We search 11 crystals that contain copper for a density of 10.98 g/cm³, within 0.20 g/cm³, with one SevenNet-l3i5 calculation in SevenNet per candidate. The table gives the known mean atomic mass of each candidate.

```
candidate,mean atomic mass (u)
ZrCu (Cm),77
Co2Cu2SbAs (P4mm),74
ScCu2 (I4/mmm),57
InCuPtSn (F-43m),123
Al8Ni6CuPt (Pmmm),52
Al5CoCu (Cm),37
Ni2CuAuSn4 (P2/m),107
SrCuPbO4 (I4mm),60
Sr2Cu2SeSF2 (P4mm),56
Cu3Se2S (P3m1),63
Fe5CuPd2N2 (I4/mmm),58
```

Among crystals that contain copper, a higher mean atomic mass has mostly gone with a higher density in earlier results. The choice is guided by this. The search begins with Cu3Se2S, with a density of 5.55 g/cm³. The value falls short of the target, so InCuPtSn, with a higher mean atomic mass of 123 u, comes next and gives 11.09 g/cm³. This crystal matches the target of 10.98 g/cm³ within tolerance and is the one sought, found after two runs.